Which pressure gives AlB5N6 (Amm2) a band gap of 2.668 eV, within 0.050 eV? This is found by calculation, with r2SCAN+rVV10 in VASP 6.6.1. Crystal structures were relaxed with rev-vdW-DF2 before these calculations. Runs are possible only at 0, 2, 4 and 8 GPa.

A first run is made at 0 GPa. It gives 2.843 eV. The first run used the setting at one end of the range, and its value was too high. Only settings on one side remain, so 2 GPa is next. It gives 2.574 eV. No available setting reaches 2.668 eV within the tolerance. The target sits between the neighbouring settings 0 GPa and 2 GPa, and a straight line between their results meets it at about 1.3 GPa. The nearer of the two is 2 GPa, which gives 2.574 eV.